**Selecting among films with (11-20) faces by ionisation energy**

Which of 9 films with (11-20) faces reaches an ionisation energy of 4.93 eV, within 0.09 eV? Candidates are calculated one after another with LDA in SIESTA. Crystal structures were relaxed beforehand with HSE06. Earlier calculations provide the following band gaps for the candidates.

\begin{tabular}{lrrr}
\hline
candidate & crystal structure & film & band gap (eV) \\
\hline
MgSnPbSe3(11-20) & P3m1 & 8.3 Å & 1.31 \\
RbGaSbH(11-20) & P3m1 & 6.5 Å & 0.99 \\
ZnInAsTe(11-20) & R3m & 8.6 Å & 1.10 \\
ZnHgS2(11-20) & R3m & 5.9 Å & 1.75 \\
ZnInAsSe(11-20) & R3m & 12.5 Å & 1.02 \\
Mg3N2(11-20) & R-3c & 5.4 Å & 0.35 \\
CuScO2(11-20) & R-3m & 9.6 Å & 2.41 \\
Zn2Cd2SeS3(11-20) & R3m & 8.0 Å & 1.91 \\
BaMg2As2(11-20) & P-3m1 & 8.9 Å & 1.30 \\
\hline
\end{tabular}

The choice is guided by earlier results for films with (11-20) faces: where the band gap is larger, the ionisation energy is mostly higher as well. The first candidate is Zn2Cd2SeS3(11-20), with an ionisation energy of 6.01 eV. BaMg2As2(11-20) follows, chosen for its smaller band gap of 1.30 eV. Result: 3.95 eV. The last two results, joined by a straight line, point to a band gap of about 1.59 eV. Next is ZnHgS2(11-20) (1.75 eV): 6.03 eV. A straight line through the last two results puts the target at a band gap of about 1.51 eV. Closest among those left is MgSnPbSe3(11-20) (1.31 eV), which gives 4.88 eV. MgSnPbSe3(11-20) yields 4.88 eV and satisfies the target of 4.93 eV.